The task is to pick from 12 films with (11-20) faces the one whose ionisation energy comes within 0.090 eV of 4.553 eV. Calculations with PBE in SIESTA are run for one candidate at a time. The band gap of every candidate is already known from earlier calculations, and the values are collected in the following table.

<table>
<tr><th>candidate</th><th>crystal structure</th><th>film</th><th>band gap (eV)</th></tr>
<tr><td>BeSe(11-20)</td><td>wurtzite</td><td>14.6 Å</td><td>3.32</td></tr>
<tr><td>Li2CdSiGe2(11-20)</td><td>R3m</td><td>4.3 Å</td><td>0.48</td></tr>
<tr><td>Pb5SeS4(11-20)</td><td>R-3m</td><td>8.6 Å</td><td>1.32</td></tr>
<tr><td>MgZnCdO3(11-20)</td><td>P3m1</td><td>4.7 Å</td><td>1.09</td></tr>
<tr><td>CaMg2BiAs(11-20)</td><td>–</td><td>10 Å, As at the surface</td><td>0.72</td></tr>
<tr><td>Ge4SnTe4S(11-20)</td><td>R3m</td><td>4.2 Å</td><td>0.84</td></tr>
<tr><td>AlGaSbP(11-20)</td><td>P3m1</td><td>6.2 Å</td><td>0.56</td></tr>
<tr><td>Sn5Se3S2(11-20)</td><td>R-3m</td><td>6.3 Å</td><td>0.44</td></tr>
<tr><td>MgBe3O4(11-20)</td><td>P3m1</td><td>7.2 Å</td><td>4.17</td></tr>
<tr><td>Mg4CdS5(11-20)</td><td>R3m</td><td>4.1 Å</td><td>3.36</td></tr>
<tr><td>AlIn2SbAs2(11-20)</td><td>P3m1</td><td>4.4 Å</td><td>1.63</td></tr>
<tr><td>CdS(11-20)</td><td>wurtzite</td><td>6.3 Å</td><td>2.19</td></tr>
</table>

Among films with (11-20) faces, earlier results show that a larger band gap mostly goes with a higher ionisation energy. This trend helps us decide which candidate to try next. First we calculate BeSe(11-20) and obtain an ionisation energy of 6.063 eV. The value lies above the target, so the next candidate should have a smaller band gap. We take Pb5SeS4(11-20), with 1.32 eV, and obtain 4.503 eV. This is the crystal we were looking for, and it took two runs to find it.